# Search among crystals that contain aluminium for a given volume per atom

Task: among 14 crystals that contain aluminium, find one with a volume per atom of 21.7 Å³, within 0.6 Å³. Method: SevenNet-0+D3(BJ). Program: SevenNet. One candidate per run.

Each candidate's mean atomic mass is already available:

```
candidate   structure  mean atomic mass (u)
LuYAl2O6        P-3m1                  41.4
ScAl3N4          P3m1                  22.7
Rb4AlGa3O8      P-4m2                  44.1
AlGa3In2P6       P3m1                  54.3
YScAl2O6        P-3m1                  28.4
AlGa2Sb3         P3m1                  88.6
Na3AlGeSe        Ima2                  41.3
AlInSi2O7        C2/m                  28.2
AlGaO3            R3c                  28.9
LaLuAl2O6        Imm2                  46.4
YAl2N3         Cmc2_1                  30.8
BaZrAl2O6         R32                  37.9
Al2InP3          Imm2                  43.6
ScAlO3           C2/m                  24.0
```

Among crystals that contain aluminium, a higher mean atomic mass mostly goes with a larger volume per atom, according to earlier results. We use this to choose the next candidate.

First candidate: Rb4AlGa3O8. Its volume per atom comes out at 17.9 Å³. The last result is too low, so the search moves to a higher mean atomic mass. AlGa3In2P6 (54.3 u) gives 21.9 Å³. It meets the target of 21.7 Å³ within the tolerance. The search stops after two runs.